Which of the 8 films that contain nitrogen has a work function of 4.1 eV, to within 0.1 eV? Calculations with PBE in Quantum ESPRESSO answer this, taking one candidate at a time. Known mean nearest-neighbour distance of the candidates (earlier calculations):

| candidate | crystal structure | film | mean nearest-neighbour distance (Å) |
|---|---|---|---|
| ZrTi2N3(10-10) | P-3m1 | 8.0 Å | 2.03 |
| HfNbN2(11-20) | P-6m2 | 4.6 Å | 2.05 |
| Ti2NbCN2(10-10) | P-3m1 | 10.6 Å | 2.05 |
| ZrInCN(110) | P4/mmm | 7.0 Å | 2.24 |
| ZrTiN2(110) | P4/mmm | 11.1 Å | 2.16 |
| WN(11-20) | WC type | 4.3 Å | 2.11 |
| TiVWN3(010) | Amm2 | 8.5 Å | 2.06 |
| Ti5C2N3(100) | C2/m | 4.4 Å | 1.95 |

Rule from earlier results, limited to films that contain nitrogen: a larger mean nearest-neighbour distance mostly goes with a smaller work function. This rule guides the choice.

1. Ti2NbCN2(10-10) is calculated first. Its work function is 3.8 eV.
2. The result falls short of the target. The next candidate has a smaller mean nearest-neighbour distance: ZrTi2N3(10-10) (2.03 Å), giving 4.0 eV.

This crystal is the one sought, and the search ends after two runs.